**The static permittivity of AlInO3 (P6_3/mmc) as a function of pressure**

The goal is a static permittivity of 10.71 for AlInO3 (P6_3/mmc), with a tolerance of 0.04. We vary the pressure and calculate each case with PBE in VASP. The choice is restricted. Runs are possible at 0, 3, 6 and 9 GPa, and not at values in between.

Our first run is at 6 GPa. It yields 10.06. This falls short of the target. A single run cannot tell us which way to move, so we add a run at 9 GPa. It gives 9.80.

From the last two points, a straight line predicts the target at roughly -1.5 GPa. At 0 GPa, the nearest available setting, we get 10.70. This meets the target of 10.71 within the tolerance. The search took three runs.